Goal: find which of 10 crystals of space group Fm-3m has a transverse speed of sound of 1.7 km/s, within 0.1 km/s. We calculate the transverse speed of sound one candidate at a time with PET-OMat-S in UPET 0.3.1. The volumes per atom of the candidates come from earlier calculations and are listed below.

| candidate | volume per atom (Å³) |
|---|---|
| Ba2TaRuO6 | 13.669 |
| Al7Ag | 16.624 |
| Sr2PdWO6 | 13.731 |
| BaSrHf2O6 | 14.506 |
| La2TiFeO6 | 12.024 |
| La2AlFeO6 | 11.220 |
| Cs2NaBiF6 | 20.340 |
| NbMo3 | 16.334 |
| CuPt7 | 15.174 |
| Ca2CoWO6 | 12.373 |

Among crystals of space group Fm-3m, a larger volume per atom mostly goes with a lower transverse speed of sound, according to earlier results. The search uses this to pick candidates.

We start with Al7Ag and get 2.4 km/s.

Too high. We pick Cs2NaBiF6 with a larger volume per atom of 20.340 Å³ and obtain 1.8 km/s.

This is the crystal we want, and the search ends.